Target: a uniaxial stress of 6.632 GPa for Co2NiRh (Pmm2), within 0.700 GPa, set by strain along [010] under uniaxial stress. Runs use PET-OMat-S in UPET. The choice of setting is restricted to -2.4, -1.2, +1.2 and +2.4 %.

Starting at -2.4 % gives -6.782 GPa. Because more stretching needs more tensile stress, a value that is too low calls for a move to +1.2 %. That setting gives 3.276 GPa. By a straight line through the last two results, the target lies at about +2.4 %. Run at the nearest setting, +2.4 %: 6.531 GPa. The result is within the tolerance, so the search stops here, after three runs.